Tuning the band gap of Ga2AsP (P-4m2) by biaxial strain in the (001) plane

At which biaxial strain in the (001) plane does the band gap of Ga2AsP (P-4m2) reach 0.164 eV, within 0.020 eV? This was determined by LDA calculations in FLEUR. Structural relaxation was carried out beforehand with PBE, and the resulting structures were used without further change. The setting may take the values 0, +1, +2 and +3 % and no others.

Starting at 0 %, the calculation returns 0.592 eV. The value from the first run, taken at an end of the range, was too high. Since the search cannot go further in that direction, it proceeds to +1 %, where the value is 0.474 eV. A linear estimate from the last two results places the target near +3.6 %, so the next run is made at +3 %, yielding 0.177 eV. This value meets the target within the tolerance, and the search is therefore complete.

The complete set of runs, in the order in which they were made, is given in the following table.

```
strain (%)	band gap (eV)
0	0.592
1	0.474
3	0.177
```